The in-plane stress of Pd4Se (P-42_1c) is to be brought to -1.04 GPa, with a tolerance of 0.10 GPa, by varying the biaxial strain in the (001) plane. All values are obtained from PET-OMAD-S calculations in UPET. Only a limited set of settings is available for the calculations, namely -1, -0.5, +0.5 and +1 %.

A first run is made at -1 %, and a value of -1.48 GPa is obtained. It is known that more stretching needs more tensile stress. With the current value too low, the setting is therefore moved to -0.5 %, and -0.77 GPa is obtained. The search is ended without success. Although -1.04 GPa is bracketed by the results for -1 % and -0.5 %, both lie outside the tolerance. The best available setting is -0.5 %, with -0.77 GPa, while interpolation suggests that the target would be reached at about -0.69 %.